# The lattice parameter c of Ti6NbN7 (R-3m) as a function of pressure

I looked for the pressure at which Ti6NbN7 (R-3m) has a lattice parameter c of 51.72 Å, allowing 0.02 Å either way, and used r2SCAN in the unnamed plane-wave code for every run. The available settings are 0, 3, 6 and 9 GPa. No runs are possible between or beyond these values.

The search began at 0 GPa, with a result of 51.90 Å. The current value is too high. Pressure usually shortens the lattice parameters, so I chose 6 GPa as the next setting. It gave 51.57 Å.

A linear estimate from the last two runs points to about 3.3 GPa. I used 3 GPa, the closest available setting, and it gave 51.73 Å. Since this lies within the tolerance, no further runs were needed. The search took three runs in total.